Among 11 films that contain selenium, a crystal with an ionisation energy of 6.22 eV is sought, within a tolerance of 0.05 eV. Each candidate is calculated in turn, with HSE06 in VASP 6.6.1. Structural relaxation was carried out separately, with PBE, before the present calculations. Earlier calculations provide the band gap for every candidate, as given in the following table.

```json
[
  {"candidate": "NaCrSe2(11-20)", "crystal structure": "–", "film": "8 Å, Na at the surface", "band gap (eV)": 1.094},
  {"candidate": "Mg2SeS(11-20)", "crystal structure": "R3m", "film": "10.3 Å", "band gap (eV)": 3.767},
  {"candidate": "InCuSeS(11-20)", "crystal structure": "R3m", "film": "8.0 Å", "band gap (eV)": 1.221},
  {"candidate": "Cd5Te3Se2(010)", "crystal structure": "Cm", "film": "9.1 Å", "band gap (eV)": 2.127},
  {"candidate": "HgCdSe2(11-20)", "crystal structure": "P3m1", "film": "4.4 Å", "band gap (eV)": 2.534},
  {"candidate": "BiSeI(010)", "crystal structure": "Pnma", "film": "8.4 Å", "band gap (eV)": 2.640},
  {"candidate": "Mg2TeSe(10-10)", "crystal structure": "–", "film": "7 Å, Se at the surface", "band gap (eV)": 2.319},
  {"candidate": "ZnHg2SeS2(11-20)", "crystal structure": "P3m1", "film": "8.3 Å", "band gap (eV)": 1.805},
  {"candidate": "Sb4Te3Se3(010)", "crystal structure": "C2/m", "film": "8.3 Å", "band gap (eV)": 1.470},
  {"candidate": "MgZnSe2(10-10)", "crystal structure": "P6_3mc", "film": "3.6 Å", "band gap (eV)": 3.526},
  {"candidate": "Hg2SeS(10-10)", "crystal structure": "P6_3mc", "film": "11.3 Å", "band gap (eV)": 0.921}
]
```

In earlier work on films that contain selenium, crystals with a larger band gap have mostly shown a higher ionisation energy. The next candidate is chosen with this in mind.

The search began with InCuSeS(11-20). Its ionisation energy came out as 5.45 eV. Too low. Following the rule of thumb, HgCdSe2(11-20) was chosen next for its larger band gap of 2.534 eV, and it gave 6.26 eV. The result matches the target of 6.22 eV, so this is the crystal that was looked for. The search took two runs.